# GeS (single layer): reaching a target minimum direct gap by varying the biaxial strain in its plane

For GeS (single layer), the task is to find the biaxial strain in its plane at which the minimum direct gap comes to 1.89 eV, give or take 0.02 eV. The runs were done with PBE in FLEUR. Since the calculations can only be done at -2, -1, 0, +1 and +2 %, the question really comes down to which of these settings gets closest.

A first run at -2 % gives 1.74 eV.

Starting at an extreme setting has a useful consequence here: the value was too low, so every remaining candidate lies on the same side. The next run used 0 % and returned 1.89 eV.

That is within the tolerance, so the search stops here.